At which strain along [11-20] under uniaxial stress does the mean nearest-neighbour distance of ZrVC2 (R-3m) come to 2.1723 Å, within 0.0020 Å? I tried to answer this with PBE calculations in VASP. Only the following settings could be computed: -3.6, -2.4, -1.2 and 0 %.

I started at 0 % and got 2.1840 Å. So far the value was too high. It is well established that stretching a crystal usually moves its atoms apart, so the next setting to try was -1.2 %, and it gave 2.1731 Å. That is close enough to the target of 2.1723 Å, so the search ends after two runs.